# Choosing the biaxial strain in the (0001) plane to tune the volume per atom of CdTe (wurtzite)

Question: which biaxial strain in the (0001) plane gives CdTe (wurtzite) a volume per atom of 34.907 Å³, to within 0.070 Å³? Runs with SIESTA at the WC level settle it. Runs are available only at -0.8, 0, +0.8 and +1.6 %.

First result: 34.435 Å³, at 0 %. So far the result is too low, and stretching a crystal usually gives it more volume. The search therefore moves to +0.8 %, with 34.757 Å³.

The step helped but fell short. A run further on, at +1.6 %, gives 35.083 Å³. The target of 34.907 Å³ falls between the results for +0.8 % and +1.6 %, two adjacent settings, and neither result is within tolerance. So no setting fits. The closest is +0.8 % (34.757 Å³), and a straight line between the two meets the target at roughly +1.17 %.